Identification of a crystal of prescribed elastic constant C33 among crystals that contain nickel

An elastic constant C33 of 159 GPa, within 7 GPa, was sought among 11 crystals that contain nickel by calculating one candidate at a time with SevenNet-0 in SevenNet. Values of the volume per atom, obtained in earlier calculations, are available for all candidates and are listed below.

| candidate | volume per atom (Å³) |
|---|---|
| MnCoNi6 (P4/mmm) | 11.0 |
| Ni3Si5As (P3m1) | 13.9 |
| Fe2CoNi (R-3m) | 11.3 |
| Ni5Cu3 (R-3m) | 11.1 |
| Ni2Pt12Ru (I4/m) | 15.0 |
| Ti2Co5NiW2 (P4/mmm) | 12.7 |
| Ni3Si5Bi (P3m1) | 15.5 |
| ZrNi2Sb (P6_3/mmc) | 16.1 |
| Al4Ni2RhRu (R-3m) | 12.9 |
| Al2NiPt (I4/mmm) | 13.4 |
| La2NiSiO6 (P4/mmm) | 11.3 |

In the search, use was made of the tendency, seen in earlier results for crystals that contain nickel, of a larger volume per atom to go mostly with a lower elastic constant C33.

1. For Fe2CoNi, the first candidate, the calculation gave 329 GPa.
2. As the value exceeded the target, Ni3Si5Bi, whose volume per atom is larger at 15.5 Å³, was calculated next and gave 128 GPa.
3. Drawing a straight line through the last two results gives a volume per atom of about 14.9 Å³. Calculation of Ni2Pt12Ru, the nearest remaining candidate at 15.0 Å³, yielded 238 GPa.

The search was concluded without a match. On the basis of the results obtained and the rule by which the search was guided, the sought crystal would be expected to have a volume per atom between 15.0 Å³ and 15.5 Å³, but none of the remaining untried candidates falls in that range. The closest value found was that of Ni3Si5Bi, at 128 GPa.